Among 10 crystals of space group Pm, we looked for a crystal with a mean nearest-neighbour distance of 2.58 Å, within 0.04 Å. Each candidate was calculated separately with MACE-MPA-0+D3(BJ) in MACE 0.3.16. The following table lists the mean atomic mass, already known for each candidate.

| candidate | mean atomic mass (u) |
|---|---|
| AlGaAsP | 50.65 |
| Hf2Se3S | 104.33 |
| Ta3NbO10 | 56.84 |
| Bi4Te3Se2S | 140.87 |
| Na2Sb2Te3Se | 93.91 |
| Zr3Si3N8 | 33.57 |
| W2Mo2TeSe7 | 103.33 |
| GaAlN2 | 31.18 |
| LiScNbAlO6 | 26.78 |
| WMoSe2S2 | 83.64 |

The choice of the next candidate followed earlier results for crystals of space group Pm, in which a higher mean atomic mass was mostly accompanied by a larger mean nearest-neighbour distance.

1. The first candidate was Zr3Si3N8, whose mean nearest-neighbour distance came out at 1.82 Å.
2. Because the last result was too low, W2Mo2TeSe7, with a higher mean atomic mass of 103.33 u, was calculated next and gave 2.54 Å.

That result matched 2.58 Å within the tolerance, so the search stopped after two runs.